### Lattice parameter c of VGaS4 (Cmmm) as a function of pressure

This section determines the pressure for which the lattice parameter c of VGaS4 (Cmmm) is 3.3507 Å within 0.0040 Å. All runs use PBEsol in VASP. Runs are available at 2.5, 5, 7.5 and 10 GPa and at no intermediate or further settings.

At 7.5 GPa, the first calculation gives 3.3227 Å. So far the result is too low. From physics, pressure usually shortens the lattice parameters. Accordingly, 2.5 GPa was run next, and it gave 3.3628 Å.

The straight line through the two most recent results crosses the target at about 4.0 GPa. At 5 GPa, the nearest setting available, the result is 3.3425 Å. Neither 2.5 GPa nor 5 GPa gives a result within the tolerance, although 3.3507 Å lies between the two, and no setting lies between them. Of the two, 5 GPa is closer, with 3.3425 Å. A linear estimate puts the target at about 4.0 GPa.